# Finding the biaxial strain in the (010) plane that gives Si4Sn (Cm) a target volume per atom

The task is to find the biaxial strain in the (010) plane at which Si4Sn (Cm) has a volume per atom of 22.884 Å³, within 0.030 Å³. Calculations with PBE in VASP provide the answer. For this task, you pick your runs from -1, -0.5, 0, +0.5 and +1 % and from nothing else.

The search begins at 0 %, which gives 23.075 Å³. So far the result is too high. We know that stretching a crystal usually gives it more volume. This tells us which side to search, and the next run uses -0.5 %, which gives 22.904 Å³. That meets the target within the tolerance. The search ends here, after two runs.